# Tuning the minimum direct gap of CaO (rock salt) by shear strain between [110] and [001]

At which shear strain between [110] and [001] does the minimum direct gap of CaO (rock salt) come to 7.355 eV, within 0.004 eV? We answer this with DD-RSH-CAM calculations in VASP 6.6.1. We take the crystal structures as relaxed with r2SCAN and do not relax them again. Runs are available at 0, +1.5, +3 and +4.5 % and at no other setting.

A first calculation at +4.5 % gives 7.323 eV. Because the first run sits at an extreme setting and falls short of the target, every remaining candidate lies on one side of it. The next run uses +1.5 % and yields 7.385 eV.

A straight line through the last two runs reaches the target at about +3.0 %. The nearest available setting, +3 %, gives 7.356 eV. The result lies within the tolerance, which ends the search after three runs.